### The pressure that brings MgGeO3 (P4mm) to the wanted volume per atom

I search for the pressure that gives MgGeO3 (P4mm) a volume per atom of 11.290 Å³, within 0.008 Å³. The runs use revPBE+D3(BJ) in Quantum ESPRESSO. The available runs cover 0, 0.5, 1 and 1.5 GPa, with nothing in between.

My first run is at 0 GPa. It gives 11.344 Å³. At this point the result is too high, and pressure lowers the volume per atom. That points to 0.5 GPa, and the run there gives 11.289 Å³. This meets the target 11.290 Å³ within the tolerance, so no further runs are needed. By interpolation between the runs, the value would be exactly 11.290 Å³ at about 0.491 GPa.